Selecting from crystals that contain platinum by their density

Which of 11 crystals that contain platinum has a density of 19.07 g/cm³, within 0.50 g/cm³? We calculate the density for one candidate at a time with r2SCAN in the unnamed code.

Each candidate comes with a known mean atomic mass, as listed below.

```
candidate    structure  mean atomic mass (u)
HfPtSi2         Pmn2_1                   107
NiPt3Si4Ge4     P4/mmm                    87
Pd3Pt            P-6m2                   129
ZrPtS4            Imma                    69
PdPt3             Cmmm                   173
Mn2CoNi12Pt     I4/mmm                    67
AgPt2Ru           P3m1                   150
PtSn2         fluorite                   144
Al10Cu3PtRh         Pm                    51
PtRh             P-3m1                   149
SrGa3Pt           I4mm                    98
```

For crystals that contain platinum, earlier results suggest that the density is mostly higher where the mean atomic mass is higher. We let this guide the search.

Pd3Pt goes first, with a density of 14.16 g/cm³. The result is below the target, so we pick a crystal with a higher mean atomic mass. PdPt3, at 173 u, gives 18.94 g/cm³. The value agrees with the target within the tolerance, and the search is complete after two runs.